The band gap of SiC (P6_3mc) depends on the shear strain between [11-20] and [0001]. We look for the shear strain between [11-20] and [0001] that gives 2.892 eV, within 0.020 eV. For this we run HSE06@PBE calculations in GPAW. These calculations start from structures relaxed with PBE. Only a fixed set of settings is available. These are 0, +1.8, +3.6 and +5.4 %.

At 0 %, the first run gives 2.967 eV. The first run was made at an extreme setting. Its result was too high. That leaves only the settings on one side. The next choice is +3.6 %, which gives 2.779 eV. By a straight line through the last two points, the target lies at about +1.4 %. We run at +1.8 %, the nearest setting. This gives 2.897 eV. The value lies within the tolerance. We stop after three runs.